# Finding a crystal with a chosen minimum direct gap among crystals that contain arsenic

To find which of 11 crystals that contain arsenic has a minimum direct gap of 0.62 eV within 0.05 eV, I calculated the minimum direct gap for one candidate at a time with PBE+D3(BJ) in VASP 6.6.1.

Here are the mean nearest-neighbour distances of the candidates, taken from calculations done before:

| candidate | structure | mean nearest-neighbour distance (Å) |
|---|---|---|
| Nb2PbAs2O9 | I4/mmm | 2.028 |
| Al3SbAsP | P3m1 | 2.447 |
| AuBiAsI | R3m | 2.613 |
| AlIn2As3 | P3m1 | 2.545 |
| AgAsH4O4 | P2/m | 1.242 |
| AlB5As3N3 | C2 | 1.635 |
| GaIn2AsP2 | P3m1 | 2.471 |
| B2SbAs | R3m | 2.114 |
| Al2AsPO8 | P222 | 1.684 |
| GaB3AsN3 | Cm | 1.567 |
| As2Te2Se | R3m | 2.782 |

Earlier results for crystals that contain arsenic show that those with a larger mean nearest-neighbour distance mostly have a smaller minimum direct gap. That is a useful guide when choosing the next candidate.

The first candidate is B2SbAs, and its minimum direct gap comes out at 1.42 eV. Too high. A larger mean nearest-neighbour distance should help, so AlIn2As3 is next, with a mean nearest-neighbour distance of 2.545 Å, and it gives 0.20 eV. A straight line through the last two results puts the target at a mean nearest-neighbour distance of about 2.397 Å. Of the remaining candidates, Al3SbAsP comes nearest (2.447 Å), and it gives 0.69 eV. A linear estimate from the last two results suggests a mean nearest-neighbour distance of about 2.461 Å. Among those left, GaIn2AsP2 is closest with 2.471 Å. Its result is 0.39 eV. So the search ends without a hit. Going by the results so far and the rule that guided the search, the crystal we want should have a mean nearest-neighbour distance between 2.447 Å and 2.471 Å, but none of the candidates left untried falls in that window. The closest we got was Al3SbAsP's, at 0.69 eV, after four runs.